Which of 13 crystals of three elements reaches a minimum direct gap of 1.755 eV, within 0.100 eV? Each candidate is calculated in turn with LDA (VWN) in FLEUR. All structures used here had previously been relaxed with PBEsol.

The table gives the known mean atomic mass of each candidate.

```
candidate         structure  mean atomic mass (u)
Mg2CdO3                Immm                 34.84
Cs2SiF6               Fm-3m                 45.32
CsLiSe               P4/nmm                 72.94
YInN2                  Cmmm                 57.94
Al2SbP                  R3m                 51.67
Hf3SnO8                Cmmm                 65.18
ZrTeO4                 Cmmm                 47.14
Cd6Se5S                P3m1                 91.78
Na3AuO                Pm-3m                 56.39
NaNbO3                  R3m                 32.78
Ge4TeSe3                R3m                 81.88
CsBiS2                 R-3m                101.50
SrSnO3     cubic perovskite                 50.87
```

For crystals of three elements, earlier results show that a higher mean atomic mass mostly goes with a smaller minimum direct gap, and this guides the choice. First, YInN2 is calculated, giving 0.959 eV. The result is too low, which points to a lower mean atomic mass. The next candidate is therefore ZrTeO4, with a mean atomic mass of 47.14 u, and it gives 1.695 eV. With this value inside the tolerance, the search is complete after two runs.